### Candidates among crystals of space group Pm that contain tin for a set mean nearest-neighbour distance

We want a crystal among 9 crystals of space group Pm that contain tin whose mean nearest-neighbour distance is 2.4080 Å to within 0.0300 Å. Each candidate is calculated separately with r2SCAN in VASP 6.6.1. The candidates and their known mean atomic masses:

| candidate | mean atomic mass (u) |
|---|---|
| Ge2SnN4 | 46 |
| ZrSi2SnO8 | 33 |
| SiGe2Sn4Pb | 107 |
| SiSn5N8 | 52 |
| Cu2Ag10Sn3Sb | 105 |
| Si8GeSnC6 | 31 |
| Si4SnC3 | 33 |
| SiGe4Sn2Pb | 95 |
| Ge12SnC3 | 64 |

Among crystals of space group Pm that contain tin, a higher mean atomic mass has mostly gone with a larger mean nearest-neighbour distance in earlier results, and the search uses this.

For Si4SnC3, the first candidate, the calculated mean nearest-neighbour distance is 1.8762 Å.

The value is too low. Moving to a higher mean atomic mass, we take Ge12SnC3, whose mean atomic mass is 64 u, and obtain 2.1739 Å.

A linear estimate from the last two results places the target near a mean atomic mass of 88 u. The closest candidate left is SiGe4Sn2Pb, at 95 u, which yields 2.5507 Å.

The search is complete without a hit. Its guiding rule, applied to the results, places the mean atomic mass of the wanted crystal between 64 u and 95 u. All untried candidates fall outside this window. The closest value, 2.5507 Å, was found for SiGe4Sn2Pb.